**Finding the biaxial strain in the (0001) plane that gives Si7GeC8 (R3m) a chosen band gap**

This search asks which biaxial strain in the (0001) plane gives Si7GeC8 (R3m) a band gap of 1.73 eV, with a tolerance of 0.01 eV. The answer comes from a series of calculations with r2SCAN+rVV10 in the unnamed code. Only -0.8, 0, +0.8 and +1.6 % are available as settings for the runs, and any answer must be chosen from among them.

A first run at +1.6 % gives us 1.77 eV.

Since the first run sat at the edge of the available settings and its value was too high, all remaining candidates lie on one side. Of these, +0.8 % comes next, and it gives 1.73 eV. This is close enough to 1.73 eV to count as a match, so no further runs are needed. In total we made two runs.